## The biaxial strain in the (001) plane at which LiAl (Fd-3m) reaches a target mean nearest-neighbour distance

At which biaxial strain in the (001) plane does the mean nearest-neighbour distance of LiAl (Fd-3m) come to 2.7314 Å, within 0.0010 Å? Calculations with PBEsol in VASP 6.6.1 are used to answer this. Calculations are available only at the following settings: -1.5, -0.75, 0, +0.75 and +1.5 %.

The first setting tried is −1.5 %, and the value there is 2.7239 Å. The next run uses −0.75 % and gives 2.7309 Å. This choice follows from the value so far being too low, since stretching a crystal usually moves its atoms apart. This value is acceptable, being within the tolerance, and the search concludes with two runs in all.